**A search among crystals that contain magnesium for a crystal with a given minimum direct gap**

Which of 13 crystals that contain magnesium has a minimum direct gap of 1.761 eV, within 0.200 eV? We calculate the minimum direct gap one candidate at a time with HSE06@PBE in GPAW 26.7.0. All structures had previously been relaxed with r2SCAN, a different method from the one used for the properties.

The mean atomic mass is already known for every candidate and is listed in the table below.

| candidate | structure | mean atomic mass (u) |
|---|---|---|
| Y2Mg3Bi4 | P-43m | 120.74 |
| KMgCO3F | P-6m2 | 20.34 |
| Mg2ZnCd3Te6 | C222 | 101.40 |
| Mg2PCl | P-6m2 | 28.76 |
| LaLuMgO4 | Aem2 | 57.45 |
| Mg2PbTe2Se | Cm | 98.33 |
| MgGe3O7 | C2 | 32.20 |
| Mg2TeSe | R3m | 63.80 |
| MgSiO3 | R3c | 20.08 |
| Mg2Bi2O7 | C2/m | 52.60 |
| MgZn4O5 | C2/m | 36.58 |
| MgZn2SnO4 | C2/m | 42.22 |
| MgZnSn4O10 | Amm2 | 45.28 |

For crystals that contain magnesium, earlier results indicate that the minimum direct gap is mostly smaller where the mean atomic mass is higher, and the search made use of this.

1. The search starts with Mg2TeSe, for which the minimum direct gap is 2.516 eV.
2. The value exceeds the target, so the next candidate has a higher mean atomic mass. This is Mg2PbTe2Se, with 98.33 u, and it gives 2.061 eV.
3. The result is above the target, so Mg2ZnCd3Te6, with a higher mean atomic mass of 101.40 u, is calculated next and gives 1.994 eV.
4. This is too high, so a crystal with a higher mean atomic mass comes next: Y2Mg3Bi4, whose mean atomic mass is 120.74 u. It gives 1.850 eV.

Its value matches the target of 1.761 eV within the tolerance, so this crystal is the one the search was looking for.